# Finding the pressure at which ZrPbN2 (P3m1) reaches a wanted lattice parameter c

The task is to find the pressure that brings the lattice parameter c of ZrPbN2 (P3m1) to 7.0700 Å within 0.0300 Å. I use LDA in VASP for each run. Only the following settings can be computed: 0, 1.5, 3, 4.5 and 6 GPa.

At 0 GPa I obtain 7.3133 Å.

With the value too high, I use the fact that pressure usually shortens the lattice parameters and pick 1.5 GPa next. This gives 7.0766 Å. This is within the tolerance, so the search ends here after two runs.